### Finding the biaxial strain in the (010) plane that gives HfTiO4 (P2_1/m) a target minimum direct gap

The minimum direct gap of HfTiO4 (P2_1/m) depends on the biaxial strain in the (010) plane, and PBE runs in VASP 6.6.1 are used to find where it reaches 3.469 eV, within 0.004 eV. Runs are available only at the following settings: -2.4, -1.2, 0, +1.2 and +2.4 %.

The first run, at 0 %, gives 3.429 eV. Too low, but a single run cannot show which way to move. The second run, at −2.4 %, yields 3.477 eV. Since the runs at −2.4 % and 0 % bracket the target, the next run is placed at −1.2 %. The result is 3.467 eV. The target of 3.469 eV is met within the tolerance after three runs.